Finding a crystal with a chosen density of states near the Fermi level among crystals that contain ruthenium

The question: which of 9 crystals that contain ruthenium has a density of states near the Fermi level of 0.261 states/eV per atom, within 0.030 states/eV per atom? The density of states near the Fermi level is calculated with PBE in SIESTA 5.4.2, one candidate at a time. The geometries come from an earlier relaxation with PBEsol. The candidates and their known mean atomic mass:

```
candidate  structure  mean atomic mass (u)
Ni3Ru           Pmmn                 69.29
RuWO5           I4mm                 52.13
CoRu3           Imm2                 90.54
RuWO4           Cmmm                 58.15
IrRu4W          Amm2                130.06
AlGaNiRu        P4mm                 64.12
Ta2CuRu         P4mm                131.63
Sr2ZrRuO6       I4/m                 46.35
TiVMnRu         P4mm                 63.70
```

We know something from earlier results. In crystals that contain ruthenium, the density of states near the Fermi level is mostly higher when the mean atomic mass is higher. The search uses this.

We calculate RuWO5 first. Its density of states near the Fermi level is 0.718 states/eV per atom. Too high. The next choice is Sr2ZrRuO6, whose mean atomic mass is lower, at 46.35 u. Its result is 0.255 states/eV per atom. The target was 0.261 states/eV per atom. This crystal meets it, so the search stops here.